This search runs through 14 crystals of the CsCl type, one SCAN calculation in VASP 6.6.1 at a time, until a mean nearest-neighbour distance of 2.90 Å, within 0.03 Å, turns up.

We already know the mean atomic mass for all candidates. Here are the values.

```
candidate  mean atomic mass (u)
AlRu                      64.03
LuHg                     187.78
NiGe                      65.66
ScAu                     120.96
AlRh                      64.95
InBi                     161.90
HfRu                     139.78
MnPd                      80.68
InPb                     161.01
VCr                       51.47
LiZr                      49.08
NbW                      138.37
LiNb                      49.92
SrCd                     100.02
```

Earlier results for crystals of the CsCl type show that those with a higher mean atomic mass mostly have a larger mean nearest-neighbour distance as well. This trend guides the choice of candidates.

InPb goes first, with a mean nearest-neighbour distance of 3.33 Å.

Too high. We turn to SrCd, whose mean atomic mass is lower at 100.02 u, and obtain 3.47 Å.

The value for SrCd moves the wrong way. Other factors besides the mean atomic mass are at work, so we keep searching. To bring the value down, we try LiZr, with a mean atomic mass of 49.08 u, which is lower. It returns 2.91 Å.

With that, the search finds its crystal and ends.